Band gap across crystals that contain selenium: progress toward a match

Our aim was to identify, among 16 crystals that contain selenium, a crystal with a band gap of 1.96 eV to within 0.10 eV. Each candidate's band gap was calculated in turn with HSE06@PBE in GPAW 26.7.0. All calculations start from structures that had previously been relaxed with PBEsol. The following table lists the candidates together with their mean atomic mass, known in advance.

<table>
<tr><th>candidate</th><th>structure</th><th>mean atomic mass (u)</th></tr>
<tr><td>PtGeSe</td><td>Pca2_1</td><td>115.6</td></tr>
<tr><td>HgPbSe2</td><td>P3m1</td><td>141.4</td></tr>
<tr><td>Zn2CdSe3</td><td>I-4m2</td><td>80.0</td></tr>
<tr><td>Mg3ZnSe4</td><td>P-43m</td><td>56.8</td></tr>
<tr><td>PbSeO3</td><td>P2_1/m</td><td>66.8</td></tr>
<tr><td>Na3AlSiSe</td><td>Ima2</td><td>33.8</td></tr>
<tr><td>LiGeBSe4</td><td>I-4</td><td>58.0</td></tr>
<tr><td>MgCd3Se2S2</td><td>Pm</td><td>72.9</td></tr>
<tr><td>ZnCdTeSe</td><td>P3m1</td><td>96.1</td></tr>
<tr><td>Zr3HfSe8</td><td>I-42m</td><td>90.3</td></tr>
<tr><td>La2SeO6</td><td>C2/c</td><td>50.3</td></tr>
<tr><td>NaAsSe2</td><td>Cm</td><td>64.0</td></tr>
<tr><td>AlGaAg2Se2S2</td><td>P-4</td><td>66.8</td></tr>
<tr><td>Zn4Te2SeS</td><td>Cm</td><td>78.5</td></tr>
<tr><td>MgCd5Te3Se3</td><td>P3m1</td><td>100.5</td></tr>
<tr><td>Mg3ZnSe3S</td><td>Amm2</td><td>50.9</td></tr>
</table>

Within crystals that contain selenium, earlier results show the mean atomic mass and the band gap moving in opposite directions for the most part, with a higher mean atomic mass mostly meaning a smaller band gap, and this informed the order of the search.

The search opened with PtGeSe, which gave 0.86 eV. Since the value lay below the target, the next candidate was Zr3HfSe8, which has a lower mean atomic mass of 90.3 u, and its calculation returned 1.45 eV. This is too low, so we turned next to a crystal with a lower mean atomic mass, namely Zn4Te2SeS, whose mean atomic mass is 78.5 u. It gave 1.26 eV. Contrary to the trend we had relied on, Zn4Te2SeS moved the result away from the target, which tells us that more than the mean atomic mass is at work. We went on with the search. As that fell short of the target, PbSeO3 followed, a crystal with a lower mean atomic mass (66.8 u), and it gave 3.94 eV. A linear estimate from the latest two points places the target at a mean atomic mass of about 75.4 u, and MgCd3Se2S2, whose mean atomic mass of 72.9 u is closest among those left, gave 2.01 eV. The search therefore stopped with this crystal as the one being looked for.